Tuning the mean nearest-neighbour distance of RbPbI2Br (Pmmm) by pressure

The question is which pressure brings the mean nearest-neighbour distance of RbPbI2Br (Pmmm) to 3.142 Å, within 0.020 Å. Each run uses revTPSS in VASP. The search is limited to runs at 0, 1.5, 3 and 6 GPa.

The first run, at 1.5 GPa, gives 3.228 Å. It is known that pressure usually brings the atoms closer together. With the current value too high, the next setting is 6 GPa, giving 3.098 Å. The results at 1.5 GPa and 6 GPa bracket the target. At 3 GPa, between them, the result is 3.174 Å. Neither 3 GPa nor 6 GPa gives a result within tolerance of the target, 3.142 Å, although the target lies between their results. The nearer one is 3 GPa (3.174 Å). By a straight line between the two, the target would be reached at about 4.3 GPa.

Every run described, listed in order:

| pressure (GPa) | mean nearest-neighbour distance (Å) |
|---|---|
| 1.5 | 3.228 |
| 6 | 3.098 |
| 3 | 3.174 |